The biaxial strain in the (001) plane at which Ta2Si (I4/mcm) reaches a chosen density

We look for the biaxial strain in the (001) plane that brings the density of Ta2Si (I4/mcm) to 13.37 g/cm³, allowing a deviation of 0.01 g/cm³. The runs are PBEsol calculations carried out in GPAW 26.7.0. Here the available settings are 0, +0.5, +1 and +1.5 %, and results exist for no others.

At +1 %, the first run gives a value of 13.44 g/cm³. We know that stretching a crystal usually lowers its density. With the value so far too high, this tells us to continue with +1.5 %, and that run yields 13.36 g/cm³. This is within the tolerance, so the search ends here after two runs.